The aim is to determine the biaxial strain in the (0001) plane for which NbMoSe2S2 (P3m1) attains a volume per atom of 18.4 Å³, within a tolerance of 0.1 Å³. The calculations are carried out in VASP with PBE+D3(BJ). Calculations are available only at the following settings: -3.6, -2.4, -1.2 and 0 %.

At 0 %, the initial calculation yields 19.2 Å³.

So far the result is too high. It is known that stretching a crystal usually gives it more volume. The search therefore moves to -2.4 %, which yields 18.4 Å³.

With this result inside the tolerance, the search is complete after two runs.